### Finding the strain along [110] under uniaxial stress that gives CsSnBr3 (cubic perovskite) a chosen volume per atom

Which strain along [110] under uniaxial stress gives CsSnBr3 (cubic perovskite) a volume per atom of 41.17 Å³, to within 0.02 Å³? PBE runs in the unnamed plane-wave code settle this. Only the settings -2, -1, 0, +1 and +2 % are available for runs.

A first run at 0 % yields 41.29 Å³.

-1 % is chosen next, because the value is too high and stretching a crystal usually gives it more volume. It gives 41.17 Å³. The result is close enough to 41.17 Å³, and the search is complete after two runs.